Selecting from crystals of space group Cm by band gap

Which of 13 crystals of space group Cm has a band gap of 1.57 eV within 0.20 eV? Band gap is calculated one candidate at a time with HSE06 in VASP. The structures used had been relaxed with PBE. Candidates and their known mean atomic mass:

```
candidate	mean atomic mass (u)
Al3GaB2N6	21
Si4Ge	37
GaInP2	62
ScAlN2	25
GeSnSb2TeSe4	98
Si3Ge4Sn	62
HfGe2SnO8	48
SnPbTeS	121
Sc2AlGaN4	30
ScAl2Ga2N5	31
Ga5InSb3P3	77
La4Lu2ScAlO12	58
ScSb3Te3Se3	103
```

Among crystals of space group Cm, those with a higher mean atomic mass have mostly had a smaller band gap in earlier results, which guides the search. Candidate 1 is La4Lu2ScAlO12, with a band gap of 5.07 eV. The result is too high, which points to a higher mean atomic mass. The next candidate is therefore ScSb3Te3Se3, with a mean atomic mass of 103 u, and it gives 1.06 eV. The last two results, joined linearly, point to a mean atomic mass of about 97 u. Of those left, GeSnSb2TeSe4 is closest (98 u). Result 0.18 eV. Contrary to the rule of thumb, GeSnSb2TeSe4 moved the result away from the target. Something besides mean atomic mass matters here. The search goes on. Since the result falls short, the next pick has a lower mean atomic mass: GaInP2 at 62 u, yielding 1.53 eV. Close enough to 1.57 eV, so this is the crystal sought.